Setting the density of K2PdF4 (I4/mmm) by variation of biaxial strain in the (001) plane

This entry records a search for the biaxial strain in the (001) plane at which K2PdF4 (I4/mmm) has a density of 3.529 g/cm³, to within 0.006 g/cm³. All runs use PBE in CP2K. Only the settings -3, -2, -1 and 0 % were available for the calculations.

A first calculation was made at -1 %. It gave 3.450 g/cm³. It is known that stretching a crystal usually lowers its density. As the present value is too low, the search moved to -3 %, which gave 3.530 g/cm³. This result falls within the accepted tolerance around the target of 3.529 g/cm³. No further setting was tested. For a result of exactly 3.529 g/cm³, interpolation between the runs indicates about -2.98 %.